Target minimum direct gap for GeO2 (P3_221): search over the thickness of a film with (0001) faces

The question is at which thickness of a film with (0001) faces the minimum direct gap of GeO2 (P3_221) reaches 4.92 eV, within 0.02 eV. It is answered by HSE06@PBE calculations in GPAW 26.7.0. The crystal structures had been relaxed with LDA before these calculations. The runs are restricted to 5.6, 7.5, 9.4 and 11.3 Å.

The search is started at 5.6 Å, where 4.01 eV results. Too low a value was returned by the first run, made at an extreme setting. This left settings on a single side, of which 9.4 Å was taken next. It gave 4.92 eV. This result is accepted, as it falls within the tolerance of the target. The search required two runs.